Pressure required for a given volume per atom in La2CoSnO6 (Fm-3m)

The pressure at which La2CoSnO6 (Fm-3m) attains a volume per atom of 12.83 Å³, within 0.06 Å³, is sought through calculations with PET-OMat-S in UPET 0.3.1. Results are available solely for 0, 2.5, 5 and 10 GPa.

At 0 GPa the result is 13.22 Å³.
The result is too high, and because pressure lowers the volume per atom, the correction points toward 2.5 GPa. The run there gives 13.03 Å³.
By a straight line through the two latest runs, the target lies at about 5.1 GPa, so 5 GPa is next, giving 12.82 Å³.
The result matches the target of 12.83 Å³ within the tolerance, so the search ends after three runs.